A wanted Poisson's ratio for Ga3AsP2 (Cc), reached by changing the share of Ga replaced by In

The Poisson's ratio of Ga3AsP2 (Cc) should reach 0.2617 within 0.0020. The share of Ga replaced by In is varied to find the point. Method: PBEsol, program: the unnamed code. The choice is limited to 33.3, 66.7, 83.3 and 100 %. Runs at other settings are not possible.

At 66.7 %, the first calculation gives 0.2769. Above target. With one point the trend is unknown, so 33.3 % is tried next. Result: 0.2604. This is within the tolerance. The search ends here. Exactly 0.2617 corresponds to about 35.9 %, interpolated between runs.